Tuning the shortest interatomic distance of Si (diamond) by isotropic strain

To find the isotropic strain at which the shortest interatomic distance of Si (diamond) comes to 2.320 Å within 0.002 Å, we ran PBEsol calculations in the unnamed plane-wave code. The possible settings were -1.34, -1.19, 0 and +0.94 %, and runs were restricted to these.

Starting at 0 %, we obtained 2.353 Å.

Because stretching the lattice lengthens the bonds and the last result was too high, the next setting followed directly: -1.19 %. Its run gave 2.325 Å.

The last two runs, joined by a straight line, pointed to about -1.40 %. The next run was at -1.34 %, the nearest available setting, and gave 2.321 Å.

It lay within the tolerance, and the search stopped there.